**Search among crystals of space group P-4m2 for a wanted minimum optical phonon frequency**

Of 13 crystals of space group P-4m2, which reaches a minimum optical phonon frequency of 78 cm⁻¹ (tolerance 3 cm⁻¹)? Each candidate is calculated in turn with PET-OMAD-S in UPET.

Candidates and their bulk modulus from prior calculations:

```
candidate  bulk modulus (GPa)
NaLiHgTe2                  29
GaIn3N4                   140
In2PN                      91
LuZnAlC2                  134
Zn2SeS                     69
Al2SbAs                    58
Zr2Al3Ga3                  95
Na2InAgP2                  43
AlIn3As4                   55
Ga2SbP                     61
TaAl2W5                   233
MgHgSe2                    48
Ni2HN                     176
```

Earlier results for crystals of space group P-4m2 show that a higher bulk modulus mostly goes with a higher minimum optical phonon frequency. This guides the choice of the next candidate.

The first candidate, GaIn3N4, gives 88 cm⁻¹. The result is too high. The next candidate is LuZnAlC2, with a lower bulk modulus of 134 GPa. It gives 111 cm⁻¹. Against the rule of thumb, LuZnAlC2 lands further from the target. The bulk modulus alone does not decide the result. A lower bulk modulus should lower the result. Candidate Zn2SeS (69 GPa) gives 78 cm⁻¹. Search complete after three runs: Zn2SeS, with 78 cm⁻¹.